For WCS (C2/m), we vary the pressure until the lattice parameter c matches 6.479 Å within 0.006 Å. All runs use r2SCAN in GPAW. The available settings are limited to 0, 2.5, 5, 7.5 and 10 GPa.

The search begins at 2.5 GPa, which gives 6.506 Å.

The current value is too high. Since pressure usually shortens the lattice parameters, the next run uses 7.5 GPa and gives 6.451 Å.

From a straight line through the two most recent runs, the target lies at roughly 5.0 GPa. At 5 GPa, the closest available setting, we find 6.477 Å.

This satisfies the tolerance, and the search concludes.

The following table collects every run from this section, in the order of execution.

\begin{tabular}{lr}
\hline
pressure (GPa) & c (Å) \\
\hline
2.5 & 6.506 \\
7.5 & 6.451 \\
5 & 6.477 \\
\hline
\end{tabular}